# Finding a target volume per atom among crystals of space group P3m1

We look for a volume per atom of 15.8 Å³, within 0.6 Å³, among 12 crystals of space group P3m1. Each candidate is calculated in turn with r2SCAN+rVV10 in VASP. The mean atomic mass of each candidate is already known and is listed below.

| candidate | mean atomic mass (u) |
|---|---|
| Re2SeS3 | 91.3 |
| HfTaSe3S | 104.7 |
| GaIn3Se2S2 | 79.5 |
| ScInN2 | 46.9 |
| Si3GeC2 | 30.2 |
| InFeAsN | 64.9 |
| ScAlGaN3 | 30.6 |
| ZrSi2C3 | 30.6 |
| CrMoCN | 43.5 |
| ZrHfS4 | 66.3 |
| MgGe2SnO5 | 40.9 |
| WMo3Te6Se2 | 116.3 |

Among crystals of space group P3m1, a higher mean atomic mass has mostly gone with a larger volume per atom in earlier results. The search uses this to pick candidates. The search begins with HfTaSe3S, whose volume per atom is 23.0 Å³. That is above the target, so the next candidate has a lower mean atomic mass: ZrHfS4, at 66.3 u. It gives 22.8 Å³. Since the value lies above the target, we take ScAlGaN3, whose mean atomic mass is lower at 30.6 u. Its result is 9.7 Å³. The linear estimate from the last two results is a mean atomic mass of about 47.2 u. The closest remaining candidate is ScInN2 (46.9 u). It gives 14.9 Å³. The result is too low. We move to a crystal with a higher mean atomic mass, InFeAsN (64.9 u), which gives 15.8 Å³. The result is within the tolerance. This is the crystal we were searching for.